**Screening crystals that contain potassium for a given mean nearest-neighbour distance**

Using VASP 6.6.1 with r2SCAN+D3(BJ), the mean nearest-neighbour distance is calculated for candidates from 14 crystals that contain potassium, one at a time, until one reaches 1.545 Å within 0.060 Å.

The table below lists the known mean atomic mass of each candidate.

| candidate | structure | mean atomic mass (u) |
|---|---|---|
| KNO3 | R3m | 20.2 |
| RbKGeF6 | P3m1 | 34.6 |
| K2CaH2Br2 | P4/mmm | 40.0 |
| K2CdBr2F2 | P4/mmm | 55.5 |
| CsK3H4 | Pm-3m | 31.8 |
| KN3 | I4/mcm | 20.3 |
| KI | rock salt | 83.0 |
| KLaO2 | R-3m | 52.5 |
| K6ZnCdH10 | I-42m | 23.5 |
| K2Hg3Si2S8 | C2 | 66.2 |
| K2Se | antifluorite | 52.4 |
| K2ZnH2Br2 | P4/mmm | 43.6 |
| CsKGe2Br6 | Pm | 79.7 |
| K2SeBr3Cl3 | R-3m | 55.9 |

Previous results show a tendency, within crystals that contain potassium, for a higher mean atomic mass to go with a larger mean nearest-neighbour distance. This informs the order in which candidates are examined. The first candidate is KN3, whose mean nearest-neighbour distance comes out at 1.729 Å. This is too high, so a crystal with a lower mean atomic mass comes next: KNO3, whose mean atomic mass is 20.2 u. It gives 1.561 Å. That matches the target of 1.545 Å to within tolerance, so this crystal is the one sought, found after two runs.